Finding the biaxial strain in the (001) plane that gives Y3Si6N11 (P4bm) the wanted mean nearest-neighbour distance

At which biaxial strain in the (001) plane does the mean nearest-neighbour distance of Y3Si6N11 (P4bm) reach 1.8225 Å, within 0.0005 Å? We answer this with MACE-MPA-0 calculations in MACE 0.3.16. We can run the calculations only at -1, -0.5, 0, +0.5 and +1 %.

Our first run uses +0.5 % and returns 1.8255 Å. With the value too high, we turn to 0 %, because stretching a crystal usually moves its atoms apart. This run gives 1.8228 Å. This meets the target of 1.8225 Å within the tolerance, which ends the search after two runs.